Screening films that contain bismuth for a target band gap

PBE calculations in GPAW 26.7.0, one candidate at a time, are used to find which of 11 films that contain bismuth reaches a band gap of 0.8 eV within 0.1 eV. Each candidate's mean nearest-neighbour distance, taken from earlier calculations, is listed in the table.

| candidate | crystal structure | film | mean nearest-neighbour distance (Å) |
|---|---|---|---|
| AuSnBi(111) | – | 8 Å, Sn at the surface | 3.0257 |
| MnBi(10-10) | NiAs type | 3.7 Å | 2.8044 |
| InBi(100) | P4/nmm | 12.4 Å | 3.2171 |
| YBiO3(11-20) | P3m1 | 7.5 Å | 2.1550 |
| Ga2BiSb(110) | I-42d | 8.9 Å | 2.7071 |
| Ge2BiSbTe5(010) | Cm | 6.2 Å | 2.7944 |
| NaBiTeSe(11-20) | R3m | 8.7 Å | 2.8252 |
| Bi2SeO2(101) | I4/mmm | 3.7 Å | 2.2937 |
| BiVO4(001) | I4_1/a | 8.8 Å | 1.8411 |
| TaNbBi2(010) | Imm2 | 3.9 Å | 2.8135 |
| BiSbTe2S(010) | C2/m | 4.2 Å | 2.6485 |

For films that contain bismuth, earlier results link a larger mean nearest-neighbour distance mostly to a smaller band gap. This guides the selection.

The calculation begins with TaNbBi2(010) and yields 0.0 eV.

To raise the result, the next candidate has a smaller mean nearest-neighbour distance: Bi2SeO2(101) at 2.2937 Å, yielding 1.7 eV.

The linear estimate is a mean nearest-neighbour distance of about 2.5689 Å. BiSbTe2S(010), whose mean nearest-neighbour distance is 2.6485 Å, comes nearest and gives 1.4 eV.

To lower the result, the next candidate has a larger mean nearest-neighbour distance: Ge2BiSbTe5(010) at 2.7944 Å, yielding 0.8 eV.

This is the crystal sought, found after four runs.